This section describes a search: at which share of Rb replaced by Na does the lattice parameter a of RbMgF3 (cubic perovskite) come to 4.13 Å, within 0.01 Å? The calculations were done with SevenNet-0, using SevenNet 0.13.0. Keep in mind that calculations can be run only at 0, 25, 50, 75 and 100 %, so the answer has to be one of these settings.

We start at 100 % and obtain 3.95 Å. Since the first run, at the very edge of the range, fell short of the target, the search could only move one way. The run at 50 % followed and returned 4.04 Å. We need to go further in the same direction, and 0 % gives 4.13 Å. The result lies within the tolerance, which completes the search after three runs.